The task was to find a crystal with an effective hole mass of 0.17 mₑ, within 0.02 mₑ, among 8 crystals of space group R3m that contain tin. Calculations used r2SCAN in VASP, one crystal after another. Each candidate had a minimum direct gap from previous calculations. These values are listed below.

| candidate | minimum direct gap (eV) |
|---|---|
| YNbNi2Sn2 | 0.95 |
| YVNi2Sn2 | 0.82 |
| Si7Sn3 | 0.37 |
| ZrTiSn2O6 | 2.50 |
| YTaNi2Sn2 | 0.94 |
| ZrSi3GeSnN8 | 1.41 |
| Cd2SnPb2Se5 | 0.63 |
| HfSnO3 | 3.14 |

For crystals of space group R3m that contain tin, earlier data linked minimum direct gap and effective hole mass. A larger minimum direct gap mostly came with a larger effective hole mass. That guided which candidate we tried. The first candidate was YTaNi2Sn2. Its effective hole mass came out as 0.66 mₑ. This was too high. We picked Si7Sn3, with a smaller minimum direct gap of 0.37 eV. The result was 0.16 mₑ. This was the one. It met the target of 0.17 mₑ, and the search ended after two runs.